**Biaxial strain in the (0001) plane and the density of Ga2S3 (R-3c)**

Target: a density of 4.18 g/cm³ for Ga2S3 (R-3c), within 0.01 g/cm³. Variable: biaxial strain in the (0001) plane. Method: PBE in VASP. Only the following settings are available: 0, +1.2, +2.4 and +3.6 %.

First run: +3.6 %, giving 3.98 g/cm³. Because stretching a crystal usually lowers its density and the current value is too low, the next setting to try is +1.2 %. This yields 4.12 g/cm³. A straight line through the last two runs reaches the target at about +0.2 %. The nearest available setting is 0 %. It gives 4.18 g/cm³. The result is close enough to the target 4.18 g/cm³. No further run is needed.